The question here is at which share of N replaced by As the Debye temperature of AlGa2N3 (Pm) reaches 418.98 K, within 4.00 K. Calculations with PET-OMat-S in UPET 0.3.1 answer it. Keep in mind that we can only run the calculations at 33.3, 66.7, 83.3 and 100 %, so the answer has to be one of those settings.

A first run at 83.3 % gives 351.37 K. Too low so far. To see which way the value moves, a second run was made at 66.7 %, with the result 387.60 K.

Moving in the same direction was correct but did not go far enough. At 33.3 %, further along, the value is 417.22 K. That is within the tolerance, so the search stops here.